The goal is a minimum direct gap of 0.650 eV for GaAlAs2 (P3m1), with a tolerance of 0.010 eV, and the setting we vary is the biaxial strain in the (0001) plane. Each run is a PBEsol calculation in GPAW 26.7.0. Runs exist for -1.5, -0.75, 0, +0.75 and +1.5 %. Those are the only settings we can pick from.

Our first setting is 0 %, and it gives 0.809 eV. We're above the target, and from one run we can't see which way to go. The next run, at +0.75 %, gives 0.732 eV. If we draw a straight line through the last two runs, it reaches the target at about +1.55 %. The nearest setting we can use is +1.5 %, and that gives 0.646 eV. This is close enough to the target of 0.650 eV, and we can stop.